**The film height of Bi2Te2Se (single layer) as a function of share of Se replaced by S**

We seek the share of Se replaced by S that brings the film height of Bi2Te2Se (single layer) to 7.208 Å. The tolerance is 0.010 Å. Calculations use PBEsol in VASP. Calculations are available only at 0, 33.3, 66.7 and 100 %.

We start at 100 %. This gives 7.007 Å. The search began at an end of the available settings. That result falls short of the target. The next candidate is 66.7 %, on the only side left. It yields 7.073 Å. The last step went the right way but not far enough. The next run, at 33.3 %, gives 7.139 Å. The value moved the right way but not far enough. Going on to 0 % gives 7.203 Å. This value is close enough to 7.208 Å. The search is complete after four runs.